To find at which biaxial strain in the (001) plane the density of CaS (rock salt) comes to 2.650 g/cm³, within 0.005 g/cm³, we ran calculations with LDA in SIESTA 5.4.2. Only the settings 0, +0.8, +1.6 and +2.4 % can be used for the calculations.

A first run at 0 % gives 2.762 g/cm³. With the result too high, the choice of the next setting follows from the fact that stretching a crystal usually lowers its density. Running +0.8 % gives 2.724 g/cm³.

The straight line through the last two points crosses the target at about +2.36 %. Running at +2.4 %, the closest available setting, gives 2.653 g/cm³. This is within the tolerance, so the search ends here after three runs.

The table below lists every run described above, in the order in which they were carried out.

```
strain (%)	density (g/cm³)
0	2.762
0.8	2.724
2.4	2.653
```